**MgO2 (Pa-3): the biaxial strain in the (001) plane for a given volume per atom**

The question is which biaxial strain in the (001) plane brings the volume per atom of MgO2 (Pa-3) to 8.70 Å³ within 0.03 Å³. It is answered by runs with HISS in the unnamed code. Runs are possible only at -4.5, -3, -1.5 and 0 %.

The search starts at 0 %. The result is 9.28 Å³.

So far the value is too high. It is known that stretching a crystal usually gives it more volume. This points to -3 % as the next setting. The result is 8.90 Å³.

The linear estimate from the last two runs is about -4.6 %. The next run uses the nearest available setting, -4.5 %, and gives 8.72 Å³.

This lies within the tolerance. The search ends after three runs.